Question: at which biaxial strain in the (010) plane does the volume per atom of Si2GeO6 (C222) reach 14.937 Å³, within 0.020 Å³? Calculations with PBEsol in GPAW 26.7.0 answer it. Runs are available only at -1.6, -0.8, 0, +0.8 and +1.6 %.

At −0.8 %, the first run gives 14.775 Å³. The value is too low, and stretching a crystal usually gives it more volume. So 0 % comes next. It gives 14.865 Å³. A straight line through the last two runs reaches the target at about +0.64 %. The nearest setting available is +0.8 %. It gives 14.948 Å³. That is close enough to 14.937 Å³. Search done after three runs.